Our task is to locate the pressure that brings the Debye temperature of LaAgSb2 (P4/nmm) to 257.9 K, within 2.0 K, by means of PET-OMAD-S calculations in UPET. The search is restricted to the settings at which runs can be performed, namely 0, 2, 4 and 8 GPa.

The calculation at 4 GPa, our starting point, gives 239.8 K. The value falls short of the target, but one run does not tell us which way to proceed. We therefore try 2 GPa, which gives 224.6 K. Drawing a straight line through the two most recent points, we expect the target at roughly 6.4 GPa. The closest setting we can use is 8 GPa. It gives 257.6 K. The result is within the tolerance, so the target of 257.9 K is met and no further runs are needed.